In this exercise, the share of P replaced by Sb is varied until the bulk modulus of InP (zinc blende) lies within 1 GPa of 68 GPa. The bulk modulus is calculated with r2SCAN in VASP 6.6.1. The settings that can be run are 0, 25, 50, 75 and 100 %, and nothing in between.

The search begins at 50 %, which gives 53 GPa. The value is too low. One run alone does not tell the direction, so we try 75 % next and get 48 GPa. That moved away from the target. Turning to the other side, a run at 25 % gives 61 GPa. Since the last step did not go far enough, we continue to 0 % and get 68 GPa. That is close enough to 68 GPa to lie within the tolerance, so the search stops after four runs.